This search asks at which biaxial strain in the (0001) plane Al4Se3S (P3m1) reaches a mean nearest-neighbour distance of 2.433 Å, within 0.002 Å. VASP 6.6.1 with PBE+D3(BJ) supplies the values. The available runs use -1.5, 0, +1.5 and +3 %, and nothing lies in between.

Starting at 0 %, we find 2.418 Å. So far the value is too low. We know that stretching a crystal usually moves its atoms apart. This points to +1.5 % as the next setting, and it yields 2.433 Å. With this value inside the tolerance, no further run is needed.